Finding the strain along [100] under uniaxial stress that gives SnO2 (rutile) a chosen maximum zone-centre phonon frequency without LO shift

Calculations with rigid-ion Morse in LAMMPS are used to find out at which strain along [100] under uniaxial stress the maximum zone-centre phonon frequency without LO shift of SnO2 (rutile) equals 849.7 cm⁻¹, within 0.8 cm⁻¹. Only the following settings are available for runs: -1.5, -0.75, 0, +0.75 and +1.5 %.

A first calculation at 0 % yields 857.2 cm⁻¹. The first value lies above the target. To learn which way to move, we add a run at +0.75 %, giving 853.4 cm⁻¹. A straight line through the last two runs reaches the target at about +1.48 %. The nearest available setting is +1.5 %, which gives 849.2 cm⁻¹. Since this is within the tolerance, the search is finished after three runs.

It helps to see all the runs together. The table gives them in the order in which they were done.

| strain (%) | max. phonon at Γ, no LO shift (cm⁻¹) |
|---|---|
| 0 | 857.2 |
| 0.75 | 853.4 |
| 1.5 | 849.2 |